**Screening crystals that contain selenium for a target minimum direct gap**

To find a minimum direct gap of 1.323 eV within 0.050 eV among 12 crystals that contain selenium, we calculated the candidates one at a time with PW91 in Quantum ESPRESSO. For the structures, we relied on a prior relaxation with PBEsol.

We already have the mean atomic mass for all candidates, as shown here:

| candidate | structure | mean atomic mass (u) |
|---|---|---|
| MgZnSe2 | P3m1 | 61.9 |
| MgHgSe2 | P3m1 | 95.7 |
| Mg2HgTe2Se | P3m1 | 97.2 |
| Pb2SeS | P4/nmm | 131.4 |
| Zn7Se3S4 | R3m | 58.8 |
| Bi2SeO2 | I4/mmm | 105.8 |
| Cd3SeS2 | Cm | 80.1 |
| ZnSe | zinc blende | 72.2 |
| ZrHfSe4 | P4/nbm | 97.6 |
| MgSnSeS | R3m | 63.5 |
| Pb2SeS | R-3m | 131.4 |
| Zn5TeSe3S | Imm2 | 72.3 |

Since earlier results for crystals that contain selenium show a higher mean atomic mass mostly going with a smaller minimum direct gap, the search follows that pattern when choosing candidates. The search begins with Zn5TeSe3S, at 1.098 eV. That is too low, so next comes a crystal with a lower mean atomic mass: MgZnSe2, at 61.9 u. It gives 1.654 eV. From the last two results, a straight line suggests a mean atomic mass of roughly 68.1 u. We try ZnSe (72.2 u), the nearest remaining, and get 1.332 eV. This crystal is the one we were after, and the search ends.